Calculations with PBEsol in Quantum ESPRESSO 7.5 are used to find the share of F replaced by H at which KF (rock salt) has a mean nearest-neighbour distance of 2.671 Å. A deviation of up to 0.007 Å is accepted. The search is limited to the settings 0, 25, 50, 75 and 100 %, since runs are possible there and nowhere else.

At 50 %, the first value is 2.694 Å. That is too high. One run does not show which way to go, so a second run is made at 25 %. It gives 2.668 Å. That meets the target within the tolerance, so the search finishes with two runs.